### Lattice parameter a of Cu3Sn (P6_3/mmc) as a function of share of Cu replaced by Co

This search determines the share of Cu replaced by Co that brings the lattice parameter a of Cu3Sn (P6_3/mmc) to 5.4380 Å (tolerance 0.0030 Å). Each run is a PBEsol calculation in the unnamed plane-wave code. Runs are available only at 0, 5.56, 8.33 and 16.67 %.

The first run, at 5.56 %, gives 5.4702 Å. Too high, but one run gives no direction. A second run at 0 % yields 5.4926 Å. A straight line through the last two runs reaches the target at about 13.6 %. The nearest available setting, 16.67 %, gives 5.4363 Å. The result matches the target of 5.4380 Å within the tolerance, so the search stops after three runs.